This memo tracks a search: for LaB6 (Pm-3m), what strain along [001] under uniaxial stress brings the uniaxial stress to 2.9 GPa within 0.7 GPa? Each run uses optB88-vdW in CP2K. The settings available for runs are -1.5, -0.75, +0.75 and +1.5 %, and only those.

Our first run is at +1.5 %. It comes out at 6.6 GPa. So far the result is too high. We know that more stretching needs more tensile stress, so that points to -0.75 % as the next setting. It gives -3.5 GPa. The straight line through the two most recent runs hits the target around +0.68 %. At +0.75 %, the nearest available setting, we get 3.4 GPa. Close enough to the target of 2.9 GPa, so we are done after three runs.